**Matching a target band gap within crystals of space group Cmm2**

To find a crystal among 10 crystals of space group Cmm2 with a band gap of 1.779 eV to within 0.100 eV, sequential r2SCAN calculations were carried out in GPAW 26.7.0. The calculations were carried out on structures relaxed with PBEsol. The table below gives the known mean atomic mass of each candidate.

```
candidate      mean atomic mass (u)
HfSi2GeO8                     36.27
TaNbMo2                      116.44
Al2In2SbP3                    62.29
VCu3Se2S2                     57.96
Si2GeSnO8                     31.29
NbCu3Se2S2                    63.20
TaWMo2                       139.17
Cs3Rb3IBr2Cl3                 87.35
Li2Zn5Pt5                    109.68
Al2In2Sb3As                   90.48
```

Earlier results for crystals of space group Cmm2 showed that those with a higher mean atomic mass mostly had a smaller band gap. This trend guided the choice of candidates.

1. For Cs3Rb3IBr2Cl3, calculated first, the band gap came out as 5.037 eV.
2. The value lay above the target, and the search moved to a higher mean atomic mass. The candidate TaNbMo2, with a mean atomic mass of 116.44 u, gave 0.000 eV.
3. Drawing a straight line through the last two results gave an estimated mean atomic mass of about 106.17 u. The closest remaining candidate was Li2Zn5Pt5, with 109.68 u, which gave 0.000 eV.
4. Since the value fell short of the target, the next candidate was chosen with a lower mean atomic mass. The calculation for Al2In2Sb3As (90.48 u) yielded 0.591 eV.

The interval from 87.35 u to 90.48 u in mean atomic mass was indicated by the results and the search rule as the location of the wanted crystal. No untried candidate lay within it, so the search was closed. The closest computed value was that of Al2In2Sb3As, 0.591 eV.